The task is to find which of 10 crystals of space group R3m has a band gap of 2.22 eV, to within 0.09 eV. Calculations with PBEsol in ABINIT 10.8.3 give the band gap of one candidate at a time. For each candidate, earlier calculations already provide the formation energy. The following table summarises these values.

```
candidate   formation energy (eV/atom)
SiGePbC                           0.28
WMoC                             -0.10
GaCuSeO                          -0.60
Zn5SeS4                          -0.79
ZrHfGeN                          -1.23
ZnBeSe2                          -0.69
AlBP2                            -0.21
Cs2ZrI3Cl3                       -1.77
ScInO3                           -2.55
BeCdSeS                          -0.59
```

Earlier results indicate that, within crystals of space group R3m, the band gap is mostly smaller where the formation energy is higher. This trend guides the selection. A calculation for WMoC, the first candidate, yields 0.00 eV. That is too low, so the next candidate has a lower formation energy: Cs2ZrI3Cl3, at -1.77 eV/atom. It gives 2.03 eV. The result falls short of the target. We turn to a crystal with a lower formation energy, ScInO3 with -2.55 eV/atom, and obtain 2.24 eV. This crystal fits the target of 2.22 eV, and the search concludes after three runs in total.